For TiSi (Pnma), we look for the thickness of a film with (010) faces at which the work function equals 3.729 eV within a tolerance of 0.010 eV. The answer is found by running PW91 calculations in SIESTA 5.4.2 at several settings. The geometries come from an earlier relaxation with PBE and were kept as they were for the present calculations. The settings available for runs are 3.6, 5.5, 7.3 and 9.1 Å, and each run uses exactly one of them.

A first calculation at 3.6 Å returns 4.078 eV. The search began at one end of the settings, where the result turned out too high. Only one direction was left open after that, and the following run, at 5.5 Å, gave 3.931 eV. The last step went in the right direction but not far enough, so the next run is made further on, at 7.3 Å, and gives 3.733 eV. This is within the tolerance of the target, so the search ended here after three runs.